### Search among crystals of four elements for a target formation energy

Among 12 crystals of four elements, which one has a formation energy of -3.26 eV/atom, within 0.10 eV/atom? r2SCAN+D3(BJ)-ATM calculations in the unnamed code are run for one candidate at a time.

Known mean nearest-neighbour distance, taken from earlier calculations, per candidate:

```json
[
  {"candidate": "Al5GaIn2As8", "structure": "I-4m2", "mean nearest-neighbour distance (Å)": 2.4771},
  {"candidate": "Mg2ZnCd2S5", "structure": "Imm2", "mean nearest-neighbour distance (Å)": 2.4300},
  {"candidate": "Zn3Hg3Se2S4", "structure": "P1", "mean nearest-neighbour distance (Å)": 2.4014},
  {"candidate": "ScAlIn2N4", "structure": "C2", "mean nearest-neighbour distance (Å)": 2.1710},
  {"candidate": "SrCaHf2O6", "structure": "Cmmm", "mean nearest-neighbour distance (Å)": 2.1614},
  {"candidate": "Ba2TaAlO6", "structure": "P4/mmm", "mean nearest-neighbour distance (Å)": 2.1288},
  {"candidate": "ZnAlNO", "structure": "Pca2_1", "mean nearest-neighbour distance (Å)": 1.8643},
  {"candidate": "Bi2Sb2Te3Se3", "structure": "Cm", "mean nearest-neighbour distance (Å)": 2.9161},
  {"candidate": "CaPdS2O", "structure": "Cmcm", "mean nearest-neighbour distance (Å)": 2.1905},
  {"candidate": "LaSc2BiO6", "structure": "R3", "mean nearest-neighbour distance (Å)": 2.1266},
  {"candidate": "Cd2AgCCl", "structure": "Imma", "mean nearest-neighbour distance (Å)": 2.4308},
  {"candidate": "Ba2CuO2F", "structure": "R-3m", "mean nearest-neighbour distance (Å)": 2.2285}
]
```

For crystals of four elements, mean nearest-neighbour distance and formation energy mostly rise together: a larger mean nearest-neighbour distance, a higher formation energy. This guides which candidate comes next.

Starting with Bi2Sb2Te3Se3 gives a formation energy of -0.24 eV/atom.

Above the target. A smaller mean nearest-neighbour distance is needed, so Ba2CuO2F comes next, with 2.2285 Å. Its result is -2.59 eV/atom.

A linear estimate from the last two results gives a mean nearest-neighbour distance of about 2.0325 Å. The nearest candidate left is LaSc2BiO6 (2.1266 Å). Result: -3.22 eV/atom.

This is the one that was looked for, with the target of -3.26 eV/atom met.